Using VASP with LDA, we go through 8 crystals that contain aluminium, one at a time, to find a mean nearest-neighbour distance of 2.4715 Å within 0.0300 Å. The table below gives the known mean atomic mass of each candidate.

```json
[
  {"candidate": "AlTlSe2", "structure": "I4/mcm", "mean atomic mass (u)": 97},
  {"candidate": "AlCu", "structure": "Pmma", "mean atomic mass (u)": 45},
  {"candidate": "ZnAl4Pt", "structure": "I422", "mean atomic mass (u)": 61},
  {"candidate": "AlGaP2O8", "structure": "C2", "mean atomic mass (u)": 24},
  {"candidate": "AlIn3O6", "structure": "R-3", "mean atomic mass (u)": 47},
  {"candidate": "AlGaO3", "structure": "cubic perovskite", "mean atomic mass (u)": 29},
  {"candidate": "AlGa3As3P", "structure": "Pm", "mean atomic mass (u)": 61},
  {"candidate": "Al8Ni6CuPt", "structure": "Pmmm", "mean atomic mass (u)": 52}
]
```

For crystals that contain aluminium, earlier results suggest a simple guide: a higher mean atomic mass usually comes with a larger mean nearest-neighbour distance.

For AlGaO3, the first candidate, we obtain 1.9514 Å.

Too low. We move to ZnAl4Pt, whose mean atomic mass is higher at 61 u, and get 2.5840 Å.

The last two results, joined by a straight line, call for a mean atomic mass of about 55 u. We take Al8Ni6CuPt, the nearest remaining match at 52 u, and get 2.4709 Å.

That matches the target of 2.4715 Å, so this is the crystal we were looking for, found after three runs.